## Target band gap of LuScSi2O7 (C2) reached through the pressure

The pressure at which the band gap of LuScSi2O7 (C2) reaches 5.392 eV, within 0.010 eV, is sought by calculations with r2SCAN in VASP. Calculations are available for 0, 2, 4 and 8 GPa only.

The search is started at 0 GPa, which gives 5.258 eV.
Since the value at the extreme setting was already too low, the search is limited to the settings on one side. 4 GPa is tried next and gives 5.392 eV.
The target of 5.392 eV is met within the tolerance, and the search is stopped.